The aim was a density of 8.93 g/cm³ for HfTi3WC5 (R3m), with a tolerance of 0.01 g/cm³, reached by varying the strain along [0001] under uniaxial stress. All runs were done in VASP 6.6.1 at the PBEsol level. Runs were available for 0, +1, +2 and +3 %, and only for these.

A first run was made at 0 %. It gave 9.02 g/cm³.

The value so far was too high. Because stretching a crystal usually lowers its density, the next run used +2 %, which gave 8.93 g/cm³. The search ended here, since the result was within the tolerance.